Using LDA in VASP, we calculate the maximum gap near the Fermi level of 10 point defects in crystals that contain germanium one by one until one comes within 0.09 eV of 1.03 eV.

Earlier calculations give the distance to the site's neighbours for each candidate:

| candidate | crystal structure | defect | mean distance to neighbours (Å) |
|---|---|---|---|
| HfGeO4 | Cmmm | In-doped, cell of 24 atoms | 2.14 |
| Si9Ge3N16 | P1 | O-doped, cell of 28 atoms | 1.81 |
| SiGe | Cc | Ga-doped, cell of 32 atoms | 2.38 |
| Si3GeO8 | C2/m | B-doped, cell of 36 atoms | 1.91 |
| SrLi2GeS4 | I-42m | Bi-doped, +0.8% biaxial strain in the (001) plane, cell of 32 atoms | 2.53 |
| GeC7 | P-43m | Ca-doped, cell of 64 atoms | 2.02 |
| LuScTiGeO6 | R3 | Hf-doped, cell of 40 atoms | 2.10 |
| ZnGeP2 | I-42d | Si-doped, cell of 32 atoms | 2.26 |
| Si5GeN8 | Pm | C-doped, cell of 42 atoms | 1.80 |
| GeO2 | P4_2/mnm | Ga-doped, cell of 24 atoms | 1.94 |

For point defects in crystals that contain germanium, earlier results suggest that the distance to the site's neighbours and the maximum gap near the Fermi level tend to move in opposite directions: a larger distance to the site's neighbours mostly means a smaller maximum gap near the Fermi level. That guides which candidate to try.

1. Our first calculation is for Ga-doped SiGe. The result is 0.28 eV.
2. The result is below the target, so we move to a smaller distance to the site's neighbours and try Si-doped ZnGeP2, at 2.26 Å. It gives 1.04 eV.

So this crystal matches within the tolerance, and the search stops here.